The target is a band gap of 0.28 eV, within 0.05 eV, and the candidates are 10 crystals of three elements. Calculations with WC in Quantum ESPRESSO 7.5 are run for one of them at a time. Before these calculations, the structures had been relaxed with a different method, PBE+D3(BJ).

The following table shows the mean atomic mass, which is known for every candidate.

| candidate | structure | mean atomic mass (u) |
|---|---|---|
| MgCdCl4 | C2/m | 46 |
| LaBiO3 | Pmm2 | 79 |
| Ga2SeS | P3m1 | 63 |
| GaInS2 | P-6m2 | 62 |
| WSnS4 | P-6m2 | 72 |
| GaInSe2 | P-6m2 | 86 |
| In2SeS | P3m1 | 85 |
| ScBiO3 | Pmm2 | 60 |
| ZrPtSe4 | P-3m1 | 100 |
| Hf2TiS6 | C2/m | 66 |

We are guided by earlier results for crystals of three elements, in which those with a higher mean atomic mass mostly show a smaller band gap.

1. Our first choice is LaBiO3. The result is 1.17 eV.
2. Since the value is too high, we pick a candidate with a higher mean atomic mass. That is GaInSe2, at 86 u, which yields 0.28 eV.

This is the crystal we were looking for, and the search ends here.